The task is to pick from 12 crystals that contain bismuth the one whose mean nearest-neighbour distance comes within 0.040 Å of 3.038 Å. Calculations with OFR2 in VASP 6.6.1 are run for one candidate at a time.

Before any calculation, the mean atomic mass of all candidates is known. It is listed below.

```
candidate,structure,mean atomic mass (u)
LuAl2BiO6,P4/mmm,53.39
NiBiO3,R-3c,63.13
NiBiO3,Imma,63.13
In4BiSb3,I4mm,129.19
Bi4TeSO4,Cmmm,105.96
Bi2TeO2,I4/mmm,115.51
MgSn2Bi2,R-3m,135.94
BiTe,P6_3/mmc,168.29
In2BiSb,P4mm,140.09
NiBiO3,cubic perovskite,63.13
InBi,P4/nmm,161.90
BiTe,rock salt,168.29
```

To guide the choice, we use what earlier results for crystals that contain bismuth show, namely that a higher mean atomic mass usually comes with a larger mean nearest-neighbour distance.

For In4BiSb3, our first candidate, the result is 2.993 Å. This is too low, so we turn to a crystal with a higher mean atomic mass: MgSn2Bi2, whose mean atomic mass is 135.94 u. It gives 3.038 Å. The result meets the condition, so this is the crystal sought, found after two runs.